## Screening crystals that contain manganese for a given value of shear modulus

The task is to find, among 16 crystals that contain manganese, a crystal whose shear modulus lies within 4 GPa of 18 GPa. Candidates are calculated one after the other with PET-OMat-S in UPET. Earlier calculations provide the volume per atom for every candidate, as listed in the table.

| candidate | structure | volume per atom (Å³) |
|---|---|---|
| MnFe3Ni2Pd2 | P4mm | 12.775 |
| Mn4Fe3Co4Ni4Cu | I4mm | 11.787 |
| V3MnFe4Co4Si4 | P-43m | 11.182 |
| Sr3VMnO8 | R3m | 14.475 |
| Mn3Pt2Re3 | Amm2 | 13.609 |
| K2Na4MnCl8 | I4/mmm | 27.697 |
| TiVMnRu | P4mm | 13.281 |
| MnFe2Ni | Pmmm | 11.278 |
| Mn2FeCo | Pmm2 | 10.397 |
| Mn4Al5Co | P4/mmm | 12.935 |
| MnFeCo3Ni3 | P-4m2 | 11.102 |
| MnFe3Pd2Pt2 | Pmmm | 14.064 |
| MnAlNiIr | Pmmm | 13.112 |
| MnCo2RuGe2 | P-3m1 | 12.667 |
| SrMnF6 | Fm-3m | 19.335 |
| Mn2CoNi12Pt | I4/mmm | 11.411 |

Since earlier results for crystals that contain manganese show that those with a larger volume per atom mostly have a lower shear modulus, the volume per atom of each candidate offered a guide to where its shear modulus would lie.

The search starts with Mn4Al5Co, which gives a shear modulus of 91 GPa. This is too high, so a crystal with a larger volume per atom is next: SrMnF6, whose volume per atom is 19.335 Å³. It gives 19 GPa. This is the crystal sought, since its result meets the target of 18 GPa.